Finding the biaxial strain in the (0001) plane for a target in-plane stress in GaInO3 (R32)

The question is at which biaxial strain in the (0001) plane the in-plane stress of GaInO3 (R32) reaches −3.43 GPa, within 0.30 GPa. Calculations with PET-OMat-S in UPET 0.3.1 answer it. Runs can be carried out at -1, -0.5, +0.5 and +1 % and at no other settings.

The first run is at +1 %. It gives 3.10 GPa. At this point the value is too high. The relevant fact is that more stretching needs more tensile stress. This points to +0.5 % as the next setting. The run gives 1.51 GPa. A straight line through the two latest runs suggests about −1.05 %. The run is made at −1 %, the closest available setting. It gives −3.44 GPa. That meets the target of −3.43 GPa. No further runs are needed.

The following table collects every run described so far. The rows follow the order of the calculations.

| strain (%) | in-plane stress (GPa) |
|---|---|
| 1 | 3.10 |
| 0.5 | 1.51 |
| −1 | −3.44 |